In this example we search among 8 crystals that contain nitrogen. The goal is a minimum direct gap of 1.38 eV, within 0.07 eV. We run PBEsol calculations in SIESTA, one candidate after another. The crystal structures were relaxed before these calculations. This was done with another method, PBE. Each candidate has a known mean atomic mass. The following table lists them.

| candidate | structure | mean atomic mass (u) |
|---|---|---|
| YGaN2 | P3m1 | 46.7 |
| Ga2B3P2N3 | Cm | 27.6 |
| Ge2SiN4 | P2_1/m | 32.8 |
| Si3Ge3N8 | P-6 | 29.6 |
| AlB4N5 | R3m | 14.0 |
| YAl2N3 | Immm | 30.8 |
| YAl2BN4 | Pm | 26.2 |
| YAlInN3 | Imm2 | 45.5 |

For crystals that contain nitrogen, a higher mean atomic mass mostly goes with a smaller minimum direct gap. Earlier results show this. It helps us pick the next candidate.

We start with Si3Ge3N8. The calculation gives 2.82 eV.

The value lies above the target. The next candidate should have a higher mean atomic mass. YAlInN3 has 45.5 u, and it gives 1.13 eV.

This result is too low. So we pick a crystal with a lower mean atomic mass. We choose Ge2SiN4, whose mean atomic mass is 32.8 u. It gives 2.65 eV.

After three runs, the search has not found the crystal it was looking for. The search rule and the results so far both point to a mean atomic mass between 32.8 u and 45.5 u. We checked the remaining candidates against this range. None of them falls inside it. For comparison, the closest result was 1.13 eV, for YAlInN3.